Among 10 crystals of four elements, we look for an effective electron mass of 0.39 mₑ, allowing a tolerance of 0.02 mₑ. The effective electron mass is computed with PBEsol in VASP, one candidate at a time.

As a starting point, the table below gives the minimum direct gap of each candidate, taken from earlier calculations.

| candidate | minimum direct gap (eV) |
|---|---|
| Al3In2AsP4 (R3m) | 1.57 |
| Y6ScInN8 (P2/m) | 0.40 |
| SrCaOsH6 (F-43m) | 2.51 |
| Mg2ScTaO6 (Pmm2) | 2.55 |
| Hf2TlSbO6 (Amm2) | 2.59 |
| CaZnCdO3 (P3m1) | 0.58 |
| LiInCd2Se4 (I-42m) | 1.11 |
| HfPbBi2O6 (Pmm2) | 0.99 |
| LiZnPS4 (I-4) | 3.01 |
| ZrZnAl2N4 (Pm) | 2.47 |

The choice of the next candidate follows a tendency seen in earlier results for crystals of four elements, where a larger minimum direct gap mostly goes with a larger effective electron mass.

Starting with LiInCd2Se4, we obtain an effective electron mass of 0.13 mₑ.

The result lies below the target. Moving to a larger minimum direct gap, we calculate ZrZnAl2N4 (minimum direct gap 2.47 eV) and find 0.35 mₑ.

From the last two results, a linear estimate suggests a minimum direct gap of about 2.72 eV. We therefore calculate Hf2TlSbO6, whose minimum direct gap of 2.59 eV is the closest left, and obtain 0.36 mₑ.

Since the result is too low, the next candidate should have a larger minimum direct gap. We choose LiZnPS4, with 3.01 eV, and obtain 1.27 mₑ.

The search ends here without a match for the target of 0.39 mₑ. The results obtained so far, read alongside the guiding rule, indicate that the wanted crystal should have a minimum direct gap between 2.59 eV and 3.01 eV. No candidate that remains untried has a minimum direct gap in this interval. Of the crystals computed, Hf2TlSbO6 came closest, with a value of 0.36 mₑ.